The task is to find, among 15 crystals that contain gallium, a crystal whose band gap lies within 0.10 eV of 1.90 eV. Candidates are calculated one after the other with LDA in VASP.

For each candidate, the mean nearest-neighbour distance is already known from earlier calculations and is given below.

```
candidate          structure  mean nearest-neighbour distance (Å)
Hf3Ga3Mo2           P6_3/mcm                                 2.67
Ga2InN3                P-3m1                                 2.15
GaAl3N4                 P3m1                                 1.89
AlGaIn2O6                 Cm                                 1.91
Ga4N                   P-43m                                 1.99
AlGa4N5                  R3m                                 1.91
Al2GaInSe6                R3                                 2.52
GaAlP2                Pmc2_1                                 2.34
Ga2SbAsN2               P3m1                                 2.12
ZnGa2O4               spinel                                 1.96
Sr2NbGaO6             P4/mmm                                 2.08
Ga2Au           antifluorite                                 2.61
YScGaN3                 Imm2                                 2.17
Ga4Sb3N                 Amm2                                 2.28
Al3Ga5Sb3As2N3          P3m1                                 2.20
```

Since earlier results for crystals that contain gallium show that those with a larger mean nearest-neighbour distance mostly have a smaller band gap, the mean nearest-neighbour distance of each candidate offered a guide to where its band gap would lie.

Starting with Sr2NbGaO6, the calculation gives 0.71 eV. The result is too low. Turning to a smaller mean nearest-neighbour distance, the next candidate is AlGaIn2O6 (1.91 Å), which gives 1.86 eV. This is the crystal sought, since its result meets the target of 1.90 eV.